Which of 13 films with (110) faces has an ionisation energy of 4.963 eV, within 0.100 eV? We calculate the ionisation energy of one candidate at a time with PBEsol in the unnamed code.

Earlier work has calculated the band gap for all candidates. The table lists them.

| candidate | crystal structure | film | band gap (eV) |
|---|---|---|---|
| HC2N3(110) | Cmc2_1 | 11.6 Å | 3.002 |
| GaAlSb2(110) | I-42d | 13.0 Å | 0.543 |
| K2SiF6(110) | Fm-3m | 5.7 Å | 6.924 |
| CdS(110) | zinc blende | 14.4 Å | 1.407 |
| CuBSe2(110) | I-42d | 3.7 Å | 1.856 |
| PaYO4(110) | I4_1/amd | 7.5 Å | 3.003 |
| Cs2PtBr6(110) | Fm-3m | 3.8 Å | 1.884 |
| SiGe(110) | zinc blende | 15.7 Å, H-capped | 0.768 |
| Sc4InN5(110) | C2/m | 12.1 Å | 0.923 |
| GaN(110) | zinc blende | 11.1 Å | 1.553 |
| Pb5Te4Se(110) | I4/mmm | 6.4 Å | 0.928 |
| AlSb(110) | zinc blende | 10.9 Å | 0.442 |
| LaNiBi(110) | half-Heusler | 4.7 Å | 0.605 |

The search draws on a trend in earlier results for films with (110) faces. Those with a larger band gap mostly show a higher ionisation energy. The first candidate is GaN(110), and its ionisation energy comes out at 5.816 eV. Too high. We turn to AlSb(110), whose band gap is smaller at 0.442 eV, and obtain 4.865 eV. This crystal fits the target, and the search finishes after two runs.